## Crystals of space group I-4 with a given density

This entry searches 10 crystals of space group I-4 for a density of 5.623 g/cm³ within 0.080 g/cm³. Each candidate is calculated in turn with r2SCAN in VASP 6.6.1.

Candidates listed with their known mean atomic mass:

```
candidate   mean atomic mass (u)
Al2CuAuTe4                 103.1
Ga4InSb4P                   91.2
ZnAg2SiTe4                 102.5
LiLaZrHfO6                  51.2
Zn2GaAgS4                   54.6
InAu2BSe4                  104.4
Cd5Te4Se                   115.1
ZnAg2SnS4                   66.0
Be2SiGeAs4                  52.3
NaAlAgBS4                   37.1
```

Earlier results for crystals of space group I-4 show that those with a higher mean atomic mass mostly have a higher density. This trend guides the choice of candidates, and it applies only to crystals of space group I-4.

Starting with ZnAg2SnS4, the calculated density is 4.779 g/cm³.

Below target, so a higher mean atomic mass is needed. Ga4InSb4P, at 91.2 u, gives 5.416 g/cm³.

Linear estimate: a mean atomic mass of about 99.4 u. The nearest remaining candidate, ZnAg2SiTe4 (102.5 u), gives 5.702 g/cm³.

This crystal is the one that was looked for. No further candidates are checked.